**A crystal with a given density among crystals that contain nickel**

Among 13 crystals that contain nickel, one with a density of 7.33 g/cm³ (tolerance 0.30 g/cm³) is sought. Each candidate is calculated in turn with r2SCAN in VASP. Already available for all candidates is the mean atomic mass:

| candidate | structure | mean atomic mass (u) |
|---|---|---|
| NiPt4W2Si5 | Pm | 112 |
| Sc2Ni2Sn | P4/mbm | 65 |
| TaVNi6 | P2_1/m | 73 |
| NiWPb2O6 | I4/m | 75 |
| YVNi2Sn2 | R3m | 82 |
| CoNiSi2 | P2_1/m | 43 |
| Ni2PdRu2Si10 | R3m | 47 |
| NiCu5Sn2 | Amm2 | 77 |
| LaGaNi4 | P-6m2 | 74 |
| AlNiCuIr | Pmmm | 85 |
| MnNi | CsCl type | 57 |
| NiPt2 | fluorite | 150 |
| In3Ni2Au3Pd4 | P3m1 | 123 |

Earlier results for crystals that contain nickel show that those with a higher mean atomic mass mostly have a higher density. This guides the choice.

In3Ni2Au3Pd4 comes first and yields 12.61 g/cm³. Too high. Next is TaVNi6, whose mean atomic mass is lower (73 u). Result: 10.56 g/cm³. Above the target, so a lower mean atomic mass is needed: Ni2PdRu2Si10, at 47 u, gives 5.47 g/cm³. A linear estimate places the target near a mean atomic mass of 57 u. Of the remaining candidates, MnNi (57 u) is closest and yields 7.59 g/cm³. The result meets 7.33 g/cm³ within the tolerance, and this crystal is the one looked for.